Which pressure gives TaVO5 (I4mm) a mean nearest-neighbour distance of 1.7889 Å, within 0.0010 Å, is determined here by calculations with PBEsol in Quantum ESPRESSO. Runs could be performed at 0, 2, 4 and 6 GPa and at no other settings.

To begin with, a run at 6 GPa gives 1.7740 Å. The value so far was too low. Since pressure usually brings the atoms closer together, the next run moved to 2 GPa, which gave 1.7891 Å.

That result is within the tolerance, and no further runs were needed. Between the runs, interpolation gives about 2.05 GPa as the point where 1.7889 Å is reached exactly.